Question: at what strain along [111] under uniaxial stress does the transverse strain of Ge (diamond) reach 0.47 %, within 0.04 %? I answered this with PBEsol calculations in ABINIT 10.8.3. Only -2.4, -1.2, +1.2 and +2.4 % can be run, and nothing in between.

A first run at +2.4 % yields -0.36 %.

The value so far is too low. Since a crystal that is stretched in one direction usually shrinks across it, the next setting to try is +1.2 %, which gives -0.19 %.

From a linear estimate the target lies at about -3.5 %, so next is -2.4 %, the closest available. It gives 0.48 %.

That is close enough to 0.47 % to be within the tolerance, so no further runs are needed.

Below is the complete record of runs, in chronological order.

| strain (%) | transverse strain (%) |
|---|---|
| 2.4 | -0.36 |
| 1.2 | -0.19 |
| -2.4 | 0.48 |